Screening crystals that contain tin for a set value of transverse speed of sound

We look for a crystal among 13 crystals that contain tin with a transverse speed of sound of 1.1 km/s, to within 0.1 km/s. Each run covers one candidate, with MACE-MPA-0 in MACE. The mean atomic mass is available for all candidates:

```
candidate      structure  mean atomic mass (u)
NiCuAgSn          P2_1/m                  87.2
Ba4Zr3SnO12       P4/mmm                  56.7
Si3Sn5              P3m1                  84.7
Ba2SnO4             Pbam                  65.3
GeSnS2                Cm                  63.9
Mg3SnSe4           Pm-3m                  63.4
YTaNi2Sn2            R3m                 104.1
ZrSi4Sn3S2O14         Pm                  35.3
Ge3Sn3N8            R-3m                  49.0
Sn2Te3S             R-3m                 108.7
CuAg2Sn               Pm                  99.5
Cr3Fe3Sn2          P-6m2                  70.1
NaFeSn2O6           C2/c                  41.2
```

Earlier results show that for crystals that contain tin the mean atomic mass and the transverse speed of sound mostly move in opposite directions: a higher mean atomic mass, a lower transverse speed of sound. The choice follows this rule.

The first candidate is GeSnS2, with a transverse speed of sound of 1.8 km/s. This is too high, so next is a crystal with a higher mean atomic mass: Si3Sn5, with 84.7 u. It gives 1.9 km/s. With Si3Sn5, the value moved away from the target despite the guide, so mean atomic mass does not account for everything. Further candidates follow. Since the value is too high, we pick Sn2Te3S, whose mean atomic mass is higher at 108.7 u. The result is 1.1 km/s. This crystal fits the target within tolerance, so the search stops here.